In this example, the question is at which biaxial strain in the (001) plane the density of Fe3Co2Pt (P4/mmm) reaches 11.378 g/cm³, within 0.005 g/cm³. To answer it, we run calculations with PBEsol in VASP. For this question, the allowed settings are -2.25, -1.5, -0.75 and 0 %. A run at any other setting is not possible.

To begin, a run at 0 % yields 11.278 g/cm³. So far the value is too low. Since stretching a crystal usually lowers its density, the next setting should lie on the side this points to, so we try -0.75 %. It gives 11.316 g/cm³. Next, we draw a straight line through the last two points. It meets the target near -1.97 %, so we run at -2.25 %, the closest setting, and get 11.380 g/cm³. Since this lies within the tolerance, no further runs are needed.

All of the runs discussed so far are collected in the following table, from first to last.

| strain (%) | density (g/cm³) |
|---|---|
| 0 | 11.278 |
| -0.75 | 11.316 |
| -2.25 | 11.380 |